Which of the crystals of space group P4/mmm that contain copper has the wanted net spin moment per atom

Which of 8 crystals of space group P4/mmm that contain copper has a net spin moment per atom of 0.485 μB, within 0.010 μB? The net spin moment per atom is calculated with r2SCAN in the unnamed plane-wave code, one candidate at a time.

We begin from earlier calculations, which give the following mean nearest-neighbour distance for the candidates.

```
candidate      mean nearest-neighbour distance (Å)
Ni2Cu2N                                       2.02
Nb2CoCu                                       2.68
Al5Co2Cu3                                     2.49
MnCo2Ni2CuPt2                                 2.52
Cu2PtRh                                       2.56
Ti4Al3CoCu8                                   2.55
K2CuCl4                                       2.55
Al2CoCu                                       2.49
```

Earlier results for crystals of space group P4/mmm that contain copper show that those with a larger mean nearest-neighbour distance mostly have a larger net spin moment per atom. This guides the choice. First, Cu2PtRh is calculated. The result is 0.361 μB. The result is below the target. We therefore turn to a crystal with a larger mean nearest-neighbour distance, namely Nb2CoCu (2.68 Å), and obtain 0.481 μB. This crystal meets the target of 0.485 μB within the tolerance, so it is the one we wanted.